At which thickness of a film with (010) faces does the mean nearest-neighbour distance of LiInSe2 (Pna2_1) reach 2.5244 Å, within 0.0020 Å? I answer this with r2SCAN+rVV10 calculations in the unnamed code. Calculations can be run at 4.3, 8.6, 12.8 and 17.1 Å, but not at values in between or beyond these.

The run at 8.6 Å comes first and gives 2.5152 Å. That is too low, and one run does not tell me which way to go, so I make a second run at 12.8 Å. It gives 2.5234 Å. With that, the target is met and no further runs are needed.